Search for a target elastic constant C11 among crystals that contain titanium

Among 17 crystals that contain titanium, one with an elastic constant C11 of 355 GPa within 10 GPa is sought. Each candidate is calculated separately using PET-OMat-S in UPET. The following table gives the formation energy of every candidate. These values come from earlier calculations.

| candidate | structure | formation energy (eV/atom) |
|---|---|---|
| TiNbCu3 | I4mm | 0.02 |
| Hf2TiNb2N5 | R3m | -1.47 |
| HfTi2C2N | I4mm | -1.19 |
| TiCo | CsCl type | -0.40 |
| TiNb2N3 | I4/mmm | -1.21 |
| Ti3GaN4 | Pm-3m | -1.24 |
| TiNbCo6 | P4/mmm | -0.21 |
| Hf2TiNb2C5 | I4mm | -0.79 |
| TiTaAl2 | P4/mmm | -0.32 |
| Ti2Ta2VN5 | P-6m2 | -1.32 |
| TiCrWN3 | P-3m1 | -0.72 |
| HfTi3NbN5 | I4mm | -1.61 |
| Ti5Co11 | P4mm | -0.23 |
| TiNbN2 | P3m1 | -1.08 |
| TiInAs2 | P3m1 | -0.21 |
| HfTiSi | P4/nmm | -0.72 |
| TiTa2Ru3 | P4/mmm | -0.45 |

Earlier results for crystals that contain titanium show that those with a higher formation energy mostly have a lower elastic constant C11. This was used to guide the choice.

1. For the first candidate, Ti3GaN4, the result is 448 GPa.
2. The value exceeds the target. Next is Hf2TiNb2C5, whose formation energy is higher, at -0.79 eV/atom. The result is 487 GPa.
3. For Hf2TiNb2C5, the result moved away from the target despite the rule of thumb. This indicates that formation energy alone is not decisive. Since the value is too high, the next candidate should have a higher formation energy. TiTaAl2 (-0.32 eV/atom) is chosen and gives 263 GPa.
4. A straight line through the last two results puts the target at a formation energy of about -0.51 eV/atom. Of the crystals left, TiTa2Ru3 comes nearest, at -0.45 eV/atom, and gives 351 GPa.

With this result the search is complete: this crystal is the one required.